The question here is which pressure sets the lattice parameter a of W3MoS8 (P-6m2) to 3.168 Å, within 0.006 Å, and we answer it with GFN1-xTB calculations in tblite. Calculations are possible at 0, 1.5, 3 and 6 GPa and at no intermediate or further settings.

At 3 GPa, the first run yields 3.179 Å. The value so far is too high. Since pressure usually shortens the lattice parameters, the next run moves to 6 GPa, which gives 3.149 Å. Neither 3 GPa nor 6 GPa gives a result within the tolerance, although the target of 3.168 Å lies between them and no setting exists in between. The nearest result belongs to 3 GPa, with 3.179 Å, and a straight line through both results meets the target at approximately 4.1 GPa.